# Biaxial strain in the (001) plane as a means to set the density of Al2Ga3InN6 (P-4m2)

Using the unnamed code with PBE, we search for the biaxial strain in the (001) plane that brings the density of Al2Ga3InN6 (P-4m2) to 5.391 g/cm³ within 0.010 g/cm³. Calculations are available only at -1.5, 0, +1.5 and +3 %.

At 0 %, the result is 5.320 g/cm³. With the value too low, the next step follows from physics: stretching a crystal usually lowers its density. Hence −1.5 %, giving 5.396 g/cm³. With this result within tolerance, the search for 5.391 g/cm³ ends.